Finding a target minimum direct gap among crystals that contain oxygen

Using r2SCAN+D3(BJ) in GPAW, the minimum direct gap was calculated for one candidate at a time, to find which of 14 crystals that contain oxygen reaches 3.5 eV, within 0.2 eV. Be aware that the structures were not relaxed with the same method. The relaxation was done earlier with PBE+D3(BJ). We already know the mean atomic mass for all candidates, as shown below.

\begin{tabular}{lrr}
\hline
candidate & structure & mean atomic mass (u) \\
\hline
AlHO2 & Pnma & 15.0 \\
As2IBrO2 & P4mm & 64.8 \\
ZnO & P6\_3/mmc & 40.7 \\
ZnSnO2 & P4mm & 54.0 \\
AlHO2 & Pmmn & 15.0 \\
CdPb3O4 & P4mm & 99.8 \\
MgPbO2 & P4mm & 65.9 \\
KLiH2O2 & C2 & 13.3 \\
InH3O3 & P2\_1/c & 23.7 \\
BiBrO & P4/nmm & 101.6 \\
LiSe2ClO2 & Imm2 & 38.7 \\
ZnO & rock salt & 40.7 \\
TlSbO2 & P4mm & 89.5 \\
MgSnO2 & P4mm & 43.8 \\
\hline
\end{tabular}

Earlier data on crystals that contain oxygen point the way here. Those with a higher mean atomic mass mostly show a smaller minimum direct gap.

Starting with ZnO (P6_3/mmc), the calculated minimum direct gap is 1.1 eV. Since the value is too low, the next candidate should have a lower mean atomic mass. That is KLiH2O2, at 13.3 u, and it yields 4.1 eV. Since the value is too high, the next candidate should have a higher mean atomic mass. That is AlHO2 (Pnma), at 15.0 u, and it yields 6.7 eV. The result for AlHO2 (Pnma) moved away from the target, against the rule of thumb, so the mean atomic mass is not all that matters. The search continues. Since the value is too high, the next candidate should have a higher mean atomic mass. That is LiSe2ClO2, at 38.7 u, and it yields 1.1 eV. A straight line through the last two results puts the target at a mean atomic mass of about 28.5 u. Of the crystals left, InH3O3 comes nearest (23.7 u), and it gives 3.6 eV. The search is finished: this is the crystal that was sought, found after five runs.